Crystals that contain phosphorus screened by estimated Vickers hardness

With MACE-MPA-0 in MACE, 10 crystals that contain phosphorus are calculated one at a time until an estimated Vickers hardness within 0.1 GPa of 5.0 GPa is found. Values of formation energy from earlier calculations are given for all candidates in the table below.

```json
[
  {"candidate": "AlIn2P3", "structure": "P3m1", "formation energy (eV/atom)": -0.336},
  {"candidate": "Al5AsP3N", "structure": "R3m", "formation energy (eV/atom)": -0.577},
  {"candidate": "GaIn3P4", "structure": "P-43m", "formation energy (eV/atom)": -0.268},
  {"candidate": "InBAsP", "structure": "Pm", "formation energy (eV/atom)": 0.086},
  {"candidate": "Al5InP4N2", "structure": "Pm", "formation energy (eV/atom)": -0.601},
  {"candidate": "Al5P4N", "structure": "R3m", "formation energy (eV/atom)": -0.622},
  {"candidate": "GaIn5As4P2", "structure": "Pm", "formation energy (eV/atom)": -0.247},
  {"candidate": "AlGaBP3", "structure": "C222_1", "formation energy (eV/atom)": -0.311},
  {"candidate": "Al3AsP2", "structure": "I-4m2", "formation energy (eV/atom)": -0.584},
  {"candidate": "Ga2In4Sb2AsP3", "structure": "Cm", "formation energy (eV/atom)": -0.201}
]
```

For crystals that contain phosphorus, previous results show that the estimated Vickers hardness is mostly lower where the formation energy is higher. The next candidate is chosen with this in mind. The calculation of GaIn5As4P2, as first candidate, yields 3.7 GPa. Too low. Moving to a lower formation energy, the search takes Al5AsP3N, whose formation energy is -0.577 eV/atom, and obtains 4.9 GPa. This crystal meets the target of 5.0 GPa, which concludes the search after two runs.